We search for the biaxial strain in its plane that brings the minimum direct gap of WMoS4 (single layer) to 1.62 eV, with a tolerance of 0.02 eV. Each run uses GFN1-xTB in tblite. The choice of settings is limited to -1, 0, +1 and +2 %.

The first run, at +2 %, gives 1.49 eV. The first result, taken at an end of the range, was too low. This leaves only one direction open. Running with 0 % gives 1.76 eV.

A straight line through the last two runs reaches the target at about +1.0 %. The nearest available setting is +1 %, which gives 1.62 eV. This meets the target of 1.62 eV within the tolerance, and the search stops.

The table below lists all runs described above, in the order in which they were made.

| strain (%) | minimum direct gap (eV) |
|---|---|
| 2 | 1.49 |
| 0 | 1.76 |
| 1 | 1.62 |